Here we have 11 films with (11-20) faces, and we look for one with an electron affinity of 3.986 eV, within 0.080 eV. The electron affinity is calculated for one candidate at a time with HSEsol in VASP 6.6.1. A different method, PBE, was used earlier to relax the crystal structures.

Before we start, it helps to look at the band gap of each candidate. These values come from earlier calculations:

```
candidate          crystal structure             film  band gap (eV)
BaYbPBr(11-20)                   R3m            8.9 Å          1.829
GeSn2Te2Se(11-20)               P3m1            8.7 Å          1.077
AlGa2Sb2As(11-20)               P3m1            8.6 Å          1.407
MgZnO2(11-20)                    R3m            4.9 Å          3.552
Al2SbAs(11-20)                  P3m1            8.4 Å          1.930
In3SbAsP(11-20)                 P3m1            6.6 Å          1.033
MgCdSe2(11-20)                  P3m1            8.6 Å          2.898
CsNaF2(11-20)                   R-3m            7.6 Å          6.258
Si5Ge(11-20)                    P3m1  3.9 Å, H-capped          2.793
PbSnS2(11-20)                   R-3m            8.4 Å          1.661
CdHgSeS(11-20)                  P3m1            4.3 Å          2.657
```

We can use a trend seen in earlier results for films with (11-20) faces. Those with a larger band gap mostly have a smaller electron affinity, which tells us where to look. We begin with CdHgSeS(11-20), and the result is 3.782 eV. Since the result is too low, the next candidate should have a smaller band gap. We take Al2SbAs(11-20) (1.930 eV) and get 3.679 eV. The result for Al2SbAs(11-20) moved away from the target, against the rule of thumb. So the band gap does not decide everything here, and we carry on with the search. To bring the value up, we go to a crystal with a smaller band gap: AlGa2Sb2As(11-20), at 1.407 eV. This gives 3.858 eV. The linear estimate from the last two results is a band gap of about 1.033 eV. Among those left, In3SbAsP(11-20) is nearest at 1.033 eV, and its result is 4.341 eV. A linear estimate based on the last two results points to a band gap of about 1.308 eV. We pick GeSn2Te2Se(11-20), whose band gap of 1.077 eV is nearest among the remaining crystals, and get 4.040 eV. That is the crystal we wanted. The search ends here.